Goal for BeCu2GeTe4 (I-4): find the share of Te replaced by Se that gives a lattice parameter c of 11.147 Å, to within 0.050 Å. Runs are done in VASP 6.6.1 at the HSE06 level. Runs can be done only at 0, 25, 50, 75 and 100 %.

At 100 % the result is 10.649 Å.

Too low on the first run, which already used an extreme setting. The remaining choices all lie on one side. Trying 50 %: 11.122 Å. Target reached, and the search ends after two runs.